**Locating the biaxial strain in the (100) plane that yields a desired density for SiGe3O8 (P2/m)**

The aim is a density of 5.73 g/cm³ (tolerance 0.01 g/cm³) for SiGe3O8 (P2/m), to be reached by varying the biaxial strain in the (100) plane. Calculations use rigid-ion Morse in LAMMPS. The accessible settings are restricted to -1, 0, +1 and +2 %.

At +2 %, the initial calculation yields 5.54 g/cm³.

+1 % is chosen next because the value is too low and stretching a crystal usually lowers its density. This run gives 5.60 g/cm³.

Linear estimation from the two latest runs gives about -1.2 %. The nearest available setting is -1 %, which returns 5.73 g/cm³.

This value falls inside the tolerance, which concludes the search.

Below, the runs appear in the order in which they were made.

| strain (%) | density (g/cm³) |
|---|---|
| 2 | 5.54 |
| 1 | 5.60 |
| -1 | 5.73 |